Objective: a formation energy of -0.6108 eV/atom ± 0.0020 eV/atom for Ta2Se8I (I422), reached by adjusting the share of Ta replaced by Nb. Method: PBEsol, run in ABINIT 10.8.3. Only 0, 25, 50, 75 and 100 % are available as settings for the runs.

Run 1 at 25 %: -0.5810 eV/atom. Above target. A run at 75 % is added to determine the direction and returns -0.6007 eV/atom.

The change was in the right direction but too small, so 100 % is run next and gives -0.6099 eV/atom. That meets the target of -0.6108 eV/atom within the set tolerance, so no further runs are needed.